The mean nearest-neighbour distance of crystals that contain iron: locating a target value

The question to be answered is which of 9 crystals that contain iron has a mean nearest-neighbour distance of 2.4195 Å, within 0.0040 Å. The mean nearest-neighbour distance is calculated for one candidate at a time with PBEsol in GPAW. Below, each candidate is listed together with its known mean atomic mass.

| candidate | structure | mean atomic mass (u) |
|---|---|---|
| MnFeCo2 | P4/mmm | 57.2 |
| Cs2NaFeF6 | Fm-3m | 45.9 |
| Mn3Fe3Si2 | P-6m2 | 48.6 |
| FeCo | Cmmm | 57.4 |
| Fe2NiPt | Pmmm | 91.4 |
| CaTaFe4 | F-43m | 74.1 |
| Fe2CoPd | Cmcm | 69.3 |
| FeRu2Si | Heusler | 71.5 |
| KFeS2 | C2/c | 39.8 |

The selection is guided by earlier results for crystals that contain iron, in which a higher mean atomic mass mostly accompanies a larger mean nearest-neighbour distance.

The first candidate is CaTaFe4, and its mean nearest-neighbour distance is found to be 2.5778 Å. As the result is too high, Cs2NaFeF6 is taken next, its mean atomic mass of 45.9 u being lower. The calculation gives 2.2331 Å. Drawing a straight line through the two most recent results places the target near a mean atomic mass of 61.1 u. The candidate closest to this is FeCo (57.4 u), which yields 2.4204 Å. The search is concluded here, as this crystal gives the required value.